The aim of this part was to find the pressure at which the mean nearest-neighbour distance of Sr2IrO4 (I4/mmm) reached 2.1281 Å, within 0.0010 Å. To answer this, calculations were run with PBE in VASP. Runs were possible only at the settings 0, 1.5, 3 and 4.5 GPa, so the calculations were limited to these values.

I started at 0 GPa, which gave 2.1372 Å.

At this point the value was too high. From physics, pressure usually brings the atoms closer together. Following this, 1.5 GPa was run next and gave 2.1287 Å.

This was within the tolerance of the target, so the search ended.